**Screening crystals that contain zirconium by density of states near the Fermi level**

The task is to find which of 10 crystals that contain zirconium has a density of states near the Fermi level of 0.794 states/eV per atom, within 0.030 states/eV per atom. The density of states near the Fermi level is calculated with LDA in CP2K, one candidate at a time. All crystal structures were first relaxed with a different method, namely r2SCAN, and then used in these calculations. The following table lists the known mean atomic mass of every candidate.

| candidate | structure | mean atomic mass (u) |
|---|---|---|
| ZrTi2C3 | Immm | 37.17 |
| MgZr3 | I4/mmm | 74.49 |
| Zr2TiMoN4 | I-4m2 | 47.79 |
| ZrTi2N3 | Immm | 38.16 |
| Zr2Ni | I4/mcm | 80.38 |
| Zr3O | R-3c | 72.42 |
| Zr2AlC | P6_3/mmc | 55.36 |
| ZrO | P-62m | 53.61 |
| ZrTi2CN2 | I4/mmm | 37.83 |
| ZrAl3 | I4/mmm | 43.04 |

In earlier results for crystals that contain zirconium, the crystals whose mean atomic mass is higher mostly have a density of states near the Fermi level that is higher. This trend guides the choice.

The search starts with ZrAl3. Its density of states near the Fermi level is 0.265 states/eV per atom.

This is too low, so the next candidate should have a higher mean atomic mass: Zr3O, with a mean atomic mass of 72.42 u. It gives 0.455 states/eV per atom.

To bring the value up, we move to a higher mean atomic mass and take Zr2Ni, at 80.38 u. The calculation gives 1.061 states/eV per atom.

A straight line through the last two results puts the target at a mean atomic mass of about 76.87 u. Of the remaining candidates, MgZr3 comes nearest, at 74.49 u, and it gives 0.806 states/eV per atom.

This crystal satisfies the search, which ends here after four runs.